Our task is to find the strain along [1-100] under uniaxial stress that brings the minimum direct gap of W4Se7S (P3m1) to 0.986 eV, within 0.010 eV. Each trial is a calculation with PBE, run in PySCF 2.15.1. The atomic positions and cell shapes had already been relaxed with PBE+D3(BJ). The present calculations start from those structures. Only a fixed set of settings can be run: 0, +1.2, +2.4 and +3.6 %.

The first run, at +3.6 %, gives 0.898 eV.

The opening run, at one extreme of the settings, fell short of the target. Because of this, only settings on one side are left. We try +1.2 % next and obtain 1.035 eV.

Drawing a straight line through the last two results, we expect the target near +2.1 %. We run at +2.4 %, the closest setting available, and obtain 0.982 eV.

That value is near enough to the target, so we stop after three runs.